Here we have 15 crystals that contain aluminium, and we look for one with an elastic constant C33 of 234 GPa, within 10 GPa. The elastic constant C33 is calculated for one candidate at a time with PET-OMAD-S in UPET. Each candidate's volume per atom is known from earlier calculations, as shown in this table:

```
candidate    structure  volume per atom (Å³)
Al3PN2            P3m1                  13.2
GaAl3N4          P-4m2                  10.7
Al4SiC2           R-3m                  14.0
AlInS3             R-3                  19.4
YSc2Al2N5          R3m                  10.6
TiAl2Cu            R3m                  14.8
AlGaCdTe4          I-4                  31.5
Ta3Al4C6          R-3m                  11.1
Al2In3P5         I-4m2                  23.3
Al2GaSbN4        P-42m                  12.6
NbAlWC          P6_3mc                  13.7
Al5AuW2         P4/mmm                  15.3
TaAlRu2         P4/mmm                  14.3
Al3GaAs3P          R3m                  22.2
Al2Ga4As3P3       P3m1                  21.5
```

For crystals that contain aluminium, a larger volume per atom mostly goes with a lower elastic constant C33, as earlier results show. That helps us decide which candidate to try. For YSc2Al2N5, the first one we try, the elastic constant C33 is 460 GPa. Too high. So we look for a larger volume per atom and choose Al3GaAs3P, at 22.2 Å³. Its result is 136 GPa. A linear estimate based on the last two results points to a volume per atom of about 18.7 Å³. We pick AlInS3, whose volume per atom of 19.4 Å³ is nearest among the remaining crystals, and get 139 GPa. Since the result is too low, the next candidate should have a smaller volume per atom. We take TiAl2Cu (14.8 Å³) and get 240 GPa. So this is the crystal we were looking for, and the search stops here after four runs.